At which biaxial strain in the (11-20) plane does the mean nearest-neighbour distance of In5Sb3P2 (R3m) come to 2.650 Å, give or take 0.001 Å? We answer this with PBEsol runs in VASP. The available settings are limited to -2.25, -1.5, -0.75 and 0 %, and the answer must be sought among these.

The first run, at -0.75 %, gives 2.660 Å. With the value too high and knowing that stretching a crystal usually moves its atoms apart, we step over to -1.5 %. That run gives 2.650 Å. Close enough to 2.650 Å, so we're done.